## Search over biaxial strain in the (0001) plane for a chosen density of NbW3S8 (P-6m2)

This section looks for the biaxial strain in the (0001) plane that gives NbW3S8 (P-6m2) a density of 7.018 g/cm³, within 0.030 g/cm³. All runs use GFN1-xTB in tblite. Calculations are available only at -1.5, 0, +1.5 and +3 %.

At 0 %, the first run gives 7.362 g/cm³.

A result that is too high calls for a change of setting. The change is chosen because stretching a crystal usually lowers its density. +1.5 % is taken next. It yields 7.183 g/cm³.

The last two runs define a straight line. It meets the target at about +2.9 %. The next run is at +3 %, the nearest available setting, and gives 7.012 g/cm³.

This value is close enough to the target. The search is complete.